Goal: find, among 12 crystals that contain vanadium, one with a bulk modulus of 149.48 GPa (±6.00 GPa). Each candidate is calculated in turn with SevenNet-l3i5 in SevenNet.

Earlier calculations give the formation energy of each candidate:

| candidate | structure | formation energy (eV/atom) |
|---|---|---|
| ZrHfVN3 | P3m1 | -1.468 |
| HfTiV2Si8 | Amm2 | -0.468 |
| VGaGe | Fdd2 | -0.221 |
| Hf3VN4 | Pm-3m | -1.589 |
| TiTaVC3 | Imm2 | -0.670 |
| Zr2VN3 | Immm | -1.411 |
| HfV2C3 | P-3m1 | -0.607 |
| TaV2MoCN3 | P3m1 | -0.659 |
| Zr2TiVC4 | Pmmm | -0.588 |
| VAl3N | Pm-3m | 0.129 |
| Ti2TaVSi8 | C222 | -0.530 |
| Ta2V3C5 | P-6m2 | -0.222 |

Among crystals that contain vanadium, those with a higher formation energy have mostly had a lower bulk modulus in earlier results. That guides which candidate to try. The first candidate is TiTaVC3, with a bulk modulus of 299.10 GPa. Above the target. A higher formation energy is tried with VAl3N (0.129 eV/atom), which gives 94.27 GPa. By a linear estimate the target needs a formation energy of about -0.086 eV/atom. I ran VGaGe (-0.221 eV/atom), the nearest remaining, and got 152.03 GPa. It matches 149.48 GPa, which ends the search after three runs.